The aim is to find the share of Pt replaced by Ir that gives Pt (fcc) a linear thermal expansion coefficient at 300 K of 6.77 ×10⁻⁶/K, to within 0.10 ×10⁻⁶/K. We run calculations with PBEsol in VASP 6.6.1 to find it. Only the following settings are possible for the runs: 0, 25, 50, 75 and 100 %.

At 50 %, the first run gives 7.21 ×10⁻⁶/K. This is too high. One run does not show which way to go. So we make a second run at 100 %. It gives 6.08 ×10⁻⁶/K. We draw a straight line through the last two results. It meets the target at about 69 %. So we run at 75 %, the closest available setting, and get 6.77 ×10⁻⁶/K. This is within the tolerance of the target, so the search ends.